This part of the data set looks for a crystal among 12 crystals of space group P4mm that contain chlorine whose density is 1.98 g/cm³, to within 0.20 g/cm³. Candidates are calculated one after the other with PBE in VASP.

Each candidate's mean atomic mass was already known, and these values are collected below.

```
candidate  mean atomic mass (u)
Pt2B2Cl                    89.4
Al5TlCl2                   51.3
WCl3F2                     54.7
Al2Cl                      29.8
Tl3ICl2                   135.2
KCl                        37.3
SmTa3Cl2                  127.4
CsPbCl3                    89.3
PdCl4                      49.6
LiCoCl3                    34.4
AgPdCl3                    64.1
SnBrCl3                    61.0
```

For crystals of space group P4mm that contain chlorine, earlier results show that the mean atomic mass and the density mostly rise together, with a higher mean atomic mass usually meaning a higher density. This pattern guided which candidates were tried.

Calculating CsPbCl3 first yields a density of 3.93 g/cm³. That result is too high, so the next candidate is a crystal with a lower mean atomic mass: SnBrCl3, whose mean atomic mass is 61.0 u. It gives 2.65 g/cm³. The last two results, joined by a straight line, point to a mean atomic mass of about 46.2 u. Since PdCl4 comes nearest among those left, with 49.6 u, it is calculated next and gives 2.09 g/cm³. That result matches the target of 1.98 g/cm³, so this crystal is the one that was sought.